Here are 12 crystals that contain selenium. We want one whose minimum direct gap comes to 0.824 eV, within 0.100 eV. Candidates are calculated one after another with G0W0@PBE in VASP. These calculations start from structures relaxed with PBE. We already know the mean atomic mass of all candidates. Here it is:

| candidate | mean atomic mass (u) |
|---|---|
| Zn4Te3Se (P3m1) | 90.4 |
| FeSe2 (Pnnm) | 71.3 |
| ZnBeSe2 (P3m1) | 58.1 |
| ZnCdSe2 (P-4m2) | 83.9 |
| CaSe (rock salt) | 59.5 |
| SrSe (rock salt) | 83.3 |
| Pb2SeS (Pmm2) | 131.4 |
| SrMgTeSe (R3m) | 79.6 |
| Zn2Cd2SeS3 (P3m1) | 66.3 |
| MgSe (rock salt) | 51.6 |
| Ba4TeSe3 (Pm-3m) | 114.2 |
| Zn3CdSe2S2 (P3m1) | 66.3 |

Earlier results for crystals that contain selenium show a pattern. Those with a higher mean atomic mass mostly have a smaller minimum direct gap. That helps steer the search.

1. The first calculation is for SrSe. It yields 4.194 eV.
2. That is too high, so the next candidate should have a higher mean atomic mass. The choice is Pb2SeS, whose mean atomic mass is 131.4 u. It gives 0.910 eV.

The result falls within the tolerance. This is the crystal the search set out to find.